For 14 crystals of space group Fm-3m, the task is to find one whose volume per atom equals 8.78 Å³ within 0.80 Å³, by calculating the volume per atom of single candidates in VASP with PBE.

The mean atomic mass of each candidate is already known and is listed below.

| candidate | mean atomic mass (u) |
|---|---|
| CuOsH6 | 32 |
| Ti7Si | 45 |
| BaAs7 | 83 |
| RuSi6 | 39 |
| Ga3H | 53 |
| Bi3F | 161 |
| Cs3Pr | 135 |
| As7O | 68 |
| WB12 | 24 |
| TiH4 | 10 |
| Y3Ge6S | 73 |
| SbS3 | 54 |
| LiY3 | 68 |
| Ag | 108 |

For crystals of space group Fm-3m, earlier results indicate that the volume per atom is mostly larger where the mean atomic mass is higher. The candidates are chosen on this basis.

A first calculation for Ag gave a volume per atom of 21.58 Å³. Since the value was above the target, Y3Ge6S was tried next, with a lower mean atomic mass of 73 u. The result was 24.86 Å³. The result for Y3Ge6S moved away from the target, contrary to the rule of thumb, so the mean atomic mass is evidently not the only factor. The search continues. To bring the value down, the search moved to a lower mean atomic mass: CuOsH6, with 32 u, gave 9.58 Å³. This is within the tolerance of the target, so this crystal is the one sought, and the search was ended after three runs.